# The biaxial strain in the (0001) plane at which Mo2TeSe2S (P3m1) reaches a target minimum direct gap

We look for the biaxial strain in the (0001) plane that brings the minimum direct gap of Mo2TeSe2S (P3m1) to 0.571 eV within 0.008 eV, calculating with rev-vdW-DF2 in Quantum ESPRESSO. The possible settings for a run are limited to 0, +0.5, +1 and +1.5 %, so the answer has to be found among these values.

At 0 %, the starting point, the calculation gives 0.727 eV. The value obtained at the extreme setting used first is too high. This leaves only the settings on one side to be examined, beginning with +1 %, for which the calculation gives 0.621 eV. The last two runs, joined by a straight line, point to roughly +1.47 %. The closest setting that can be used is +1.5 %, and it yields 0.571 eV. This value satisfies the tolerance, so the protocol stops at this point.